## Selecting films with (110) faces that contain oxygen by their band gap

Among 16 films with (110) faces that contain oxygen, we searched for one with a band gap of 2.81 eV to within 0.10 eV. Each candidate was calculated in turn with PBE as implemented in VASP 6.6.1.

Previous calculations give the mean nearest-neighbour distance of all candidates. They are summarised in the table that follows.

| candidate | crystal structure | film | mean nearest-neighbour distance (Å) |
|---|---|---|---|
| ZrHfO4(110) | I4_1/a | 3.6 Å | 1.994 |
| Mg3ZnO4(110) | P4/mmm | 10.7 Å | 2.117 |
| Mn2CoO3(110) | – | 9 Å, Co at the surface | 2.060 |
| MgO(110) | zinc blende | 6.5 Å | 1.923 |
| SiO2(110) | I-42d | 12.5 Å | 1.605 |
| ZrTiO4(110) | Pmc2_1 | 10.8 Å | 1.892 |
| LiCuO(110) | I4/mmm | 6.0 Å | 1.892 |
| NbO2(110) | I4_1/a | 10.3 Å | 1.947 |
| MoSO(110) | half-Heusler | 9.8 Å | 2.158 |
| MnNiO2(110) | P4/mmm | 4.4 Å | 2.111 |
| ZnHgO2(110) | Cmmm | 12.2 Å | 2.033 |
| CaO(110) | rock salt | 5.1 Å | 2.348 |
| GdO(110) | zinc blende | 5.7 Å | 2.207 |
| Al2O3(110) | C2/m | 5.7 Å | 1.776 |
| SnO2(110) | I-42d | 6.2 Å | 2.020 |
| SiGeO4(110) | I4_1md | 6.5 Å | 1.776 |

Among films with (110) faces that contain oxygen, a larger mean nearest-neighbour distance mostly goes with a smaller band gap, according to earlier results. We use this to guide the search.

We started with GdO(110), which gave 0.00 eV. The last result fell short of the target. We therefore moved to a smaller mean nearest-neighbour distance and calculated ZrTiO4(110) (1.892 Å), obtaining 3.08 eV. A linear estimate from the last two results places the target near a mean nearest-neighbour distance of 1.920 Å. The closest remaining candidate is MgO(110) (1.923 Å), which gave 2.82 eV. It is therefore the crystal that was looked for. The search required three runs.